Which of these 15 yttrium-doped crystals has a change in volume per atom of 3.186 %, within 0.200 %? We find out by calculating change in volume per atom for one candidate after another with r2SCAN in the unnamed code. Let's start from what we have: the distance to the site's neighbours of every candidate, known from earlier calculations.

```
candidate   crystal structure                     defect  mean distance to neighbours (Å)
InN                  wurtzite  Y-doped, cell of 48 atoms                             2.24
NbN                   WC type  Y-doped, cell of 36 atoms                             2.33
ZrO2                 P4_2/nmc  Y-doped, cell of 24 atoms                             2.28
CaSc2O4                  Cmcm  Y-doped, cell of 42 atoms                             2.34
TiO2                 I4_1/amd  Y-doped, cell of 54 atoms                             2.17
Mg2Zn3O5                 R-3m  Y-doped, cell of 40 atoms                             2.21
SrHfP2                   R-3m  Y-doped, cell of 28 atoms                             2.90
Hf3N4                   I-43d  Y-doped, cell of 28 atoms                             2.41
VO2                  P4_2/mnm  Y-doped, cell of 24 atoms                             2.20
Zr3HfO8                 I-42m  Y-doped, cell of 48 atoms                             2.25
ThSiO4               I4_1/amd  Y-doped, cell of 48 atoms                             2.39
BaBiO3                   C2/m  Y-doped, cell of 30 atoms                             2.29
Au5Sn                     R32  Y-doped, cell of 24 atoms                             2.99
BaSrHfTiO6              F-43m  Y-doped, cell of 40 atoms                             2.73
Mg2Zn3CdO6                 Cm  Y-doped, cell of 36 atoms                             2.14
```

For yttrium-doped crystals, a larger distance to the site's neighbours has mostly gone with a smaller change in volume per atom in earlier results, so that's a useful guide here.

We start with Y-doped CaSc2O4, and its change in volume per atom comes out at -0.316 %. Too low. Next is Y-doped Mg2Zn3CdO6, whose distance to the site's neighbours is smaller at 2.14 Å, and it gives 3.203 %. So the search stops here: this crystal is the one, found after two runs.